Which biaxial strain in the (001) plane gives Si (diamond) the wanted mean nearest-neighbour distance

Calculations with spline MEAM in LAMMPS 22 Jul 2025 determine at which biaxial strain in the (001) plane the mean nearest-neighbour distance of Si (diamond) reaches 2.3459 Å, to within 0.0008 Å. No setting other than -2.4, -1.6, -0.8 and 0 % can be run.

Starting at 0 %, the value is 2.3518 Å. So far the result is too high. Because stretching a crystal usually moves its atoms apart, the search moves to -0.8 %. The result there is 2.3460 Å. This is within the tolerance, so the search ends.